We search 9 crystals of space group P1 that contain oxygen for an effective hole mass of 1.27 mₑ. The tolerance is 0.08 mₑ. Candidates are calculated one after the other with PBEsol in Quantum ESPRESSO.

The table lists the band gap of each candidate, taken from earlier calculations.

```
candidate       band gap (eV)
LiAg3C2O6               0.904
GaInP2N4O2              3.049
Mg2Zn4CdSnO8            0.932
Ge3Se4O2                1.288
Ge3Se5O                 0.939
Na2Ga2Si3GeO12          3.917
Si3GeAs4O2              0.703
Li4C2S5O                1.672
ScInSiSnO7              2.841
```

The choice follows a trend from earlier results for crystals of space group P1 that contain oxygen: where the band gap is larger, the effective hole mass is mostly larger. The search begins with ScInSiSnO7, which gives 2.81 mₑ. Since the value is too high, we try Si3GeAs4O2. Its band gap of 0.703 eV is smaller. The result is 0.53 mₑ. The last two results suggest, by a linear estimate, a band gap of about 1.397 eV. Ge3Se4O2 is closest among those left, at 1.288 eV. It yields 1.04 mₑ. A linear estimate from the last two results points to a band gap near 1.552 eV. The closest remaining candidate is Li4C2S5O (1.672 eV). Its result is 1.77 mₑ. The search ended without a match. The results so far and the search rule place the wanted band gap between 1.288 eV and 1.672 eV. No untried candidate falls in that range. The closest result was that of Ge3Se4O2, at 1.04 mₑ.